The question is at what biaxial strain in the (001) plane the volume per atom of HgSe (zinc blende) reaches 29.852 Å³, to within 0.020 Å³. It is answered by calculations with r2SCAN in VASP. Worth bearing in mind that runs are limited to -1.2, 0, +1.2 and +2.4 %.

A first calculation at 0 % comes out at 29.694 Å³.

Because stretching a crystal usually gives it more volume, and the current value is too low, +2.4 % is the setting to try next. It gives 29.967 Å³.

Drawing a straight line through the last two points puts the target near +1.4 %. We run the nearest available setting, +1.2 %, and get 29.840 Å³.

This meets the target of 29.852 Å³ to within the tolerance, and the search ends.